For Ba2ZrSnO6 (P4/mmm), the question is which biaxial strain in the (110) plane brings the strain normal to the plane to -1.27 %, within 0.10 %. This is answered by calculations with PBEsol in VASP. Runs are limited to -2.4, -1.2, +1.2 and +2.4 %, and no intermediate settings are available.

The initial calculation at -2.4 % yields 1.51 %. Physically, a crystal that is stretched in a plane usually gets thinner across it. As the value so far is too high, the next run was made with -1.2 %, which yields 0.72 %. The direction was correct, but the step was not large enough, so a run at +1.2 % follows. It yields -0.67 %. A straight line through the last two runs reaches the target at about +2.2 %. The nearest available setting is +2.4 %, which gives -1.28 %. The deviation from the target is now within the tolerance. In all, four runs were made.